The aim is to identify, among 12 crystals that contain arsenic, one with an elastic constant C12 of 261.8 GPa within 2.0 GPa. The candidates are calculated one after the other with PET-OMat-S in UPET.

Values of the volume per atom are available from earlier calculations for all candidates and are summarised in the following table.

```
candidate,structure,volume per atom (Å³)
BaCoCuAs2,I-4m2,20.8
Ga5Sb4As,R3m,28.8
CrNiAs2,P-3m1,15.0
AlB3As2N2,R3m,11.2
Mg4ZnCdAs4,P-4m2,21.1
Ga2In2BiAs3,P3m1,29.0
Cu2AuAsS4,P-42m,20.0
Rb2KAsF6,Fm-3m,19.8
BeGeAsP,R3m,18.9
AlIn5As3P3,P3m1,27.0
Al4As3P,R3m,22.8
Al2SbAs,R3m,26.8
```

Among crystals that contain arsenic, earlier results indicate that the elastic constant C12 is mostly lower where the volume per atom is larger. The candidates are selected with this in mind.

The calculation is first performed for Cu2AuAsS4, yielding an elastic constant C12 of 63.9 GPa. A crystal with a smaller volume per atom is needed because the last value is too low. The choice falls on AlB3As2N2 (volume per atom 11.2 Å³), which gives 261.3 GPa. This crystal meets the target of 261.8 GPa within the tolerance and is thus the one that was sought. The search required two runs.